Among 9 crystals of space group R32, we want one with an elastic constant C33 of 285.67 GPa, accepting a deviation of up to 4.00 GPa. The candidates are run one by one with MACE-MPA-0+D3(BJ) in MACE.

Earlier calculations already give the volume per atom for every candidate. These values are collected here.

| candidate | volume per atom (Å³) |
|---|---|
| MgGeO3 | 9.8 |
| YAlO3 | 11.5 |
| YGaO3 | 12.3 |
| ScInO3 | 12.4 |
| SrSc2B2O7 | 16.7 |
| AlInO3 | 10.7 |
| ScGaO3 | 10.8 |
| PrSc3B4O12 | 11.1 |
| YInO3 | 14.0 |

Earlier results for crystals of space group R32 show that those with a larger volume per atom mostly have a lower elastic constant C33. We use this to guide the choice of candidates.

For the first candidate, ScGaO3, the result is 270.23 GPa. The target lies higher, so we went to a crystal with a smaller volume per atom: MgGeO3, at 9.8 Å³, which gives 328.29 GPa. The last two results define a straight line that reaches the target at a volume per atom of about 10.5 Å³. Among those left, AlInO3 is closest (10.7 Å³), and its result is 283.30 GPa. That matches the target of 285.67 GPa within the tolerance, and the search ends after three runs.